This section determines the biaxial strain in the (001) plane at which CdTe (zinc blende) attains a minimum direct gap of 0.490 eV, with a tolerance of 0.005 eV. All runs use LDA in Quantum ESPRESSO. The available runs are limited to 0, +0.5, +1 and +1.5 %.

We begin at 0 %. The result is 0.599 eV.

With the first run at the edge of the range and its value too high, one side of the range is closed. The next run is at +0.5 %. Its value is 0.562 eV.

A straight line through the last two runs reaches the target at about +1.47 %. The nearest available setting is +1.5 %, and it gives 0.492 eV.

This value is close enough to the target of 0.490 eV. No further run is needed.